**Mean nearest-neighbour distance of Ga3In2N5 (R3m) as a function of biaxial strain in the (0001) plane**

We determine, with PBEsol in VASP 6.6.1, the biaxial strain in the (0001) plane at which Ga3In2N5 (R3m) attains a mean nearest-neighbour distance of 2.0002 Å to within 0.0008 Å. Calculations are available only at -1, 0, +1 and +2 %.

We begin at 0 % and obtain 1.9906 Å. The current value is too low, and stretching a crystal usually moves its atoms apart. The search therefore moves to +1 %, with 1.9956 Å. A straight line through the last two runs reaches the target at about +1.9 %. The nearest available setting, +2 %, gives 2.0006 Å. The result lies within tolerance, so the search stops after three runs.